Calculations with PET-OMAD-S in UPET were made, one candidate at a time, to find which of 15 crystals that contain gallium reached a maximum zone-centre phonon frequency without LO shift of 605.0 cm⁻¹, within 20.0 cm⁻¹. The mean atomic mass of each candidate was already known and is listed in the following table.

```
candidate             mean atomic mass (u)
Ga5Sb4As (R3m)                       91.06
Al3Ga3Sb5N (P3m1)                    76.08
Al2GaIn2N5 (I-4m2)                   42.34
Sc4GaIn2N7 (I4mm)                    41.23
Al2Ga3SbN6 (P3m1)                    39.08
MgZrGaRu (F-43m)                     71.58
GaCu7 (P2/m)                         64.32
VGaC2 (Cm)                           36.17
Sc3GaIn3N7 (R3m)                     46.22
La2Sc2Ga2InN7 (Imm2)                 51.43
Ga2InSb3 (P3m1)                     103.26
Ga4Cl7 (R-3m)                        47.91
GaPt (P2_13)                        132.40
Ga3In2N5 (R3m)                       50.88
LiGaSb (P6_3/mmc)                    66.14
```

For crystals that contain gallium, a higher mean atomic mass had mostly coincided with a lower maximum zone-centre phonon frequency without LO shift in earlier results, so candidates were selected with this in mind.

The search began with LiGaSb, which gave 329.9 cm⁻¹.

As the result lay below the target, VGaC2 was taken next for its lower mean atomic mass of 36.17 u, and it gave 843.5 cm⁻¹.

From the last two results, a straight line suggested a mean atomic mass of about 50.09 u. Among those left, Ga3In2N5 was nearest at 50.88 u, and its result was 686.8 cm⁻¹.

A straight line through the last two results gave about 58.56 u for the mean atomic mass at the target. The candidate left closest to this was GaCu7, at 64.32 u, and it gave 248.9 cm⁻¹.

The last two results, joined by a straight line, pointed to a mean atomic mass of about 53.39 u. The nearest remaining candidate, La2Sc2Ga2InN7 with 51.43 u, gave 615.1 cm⁻¹.

This was the crystal that had been sought, and the search ended there.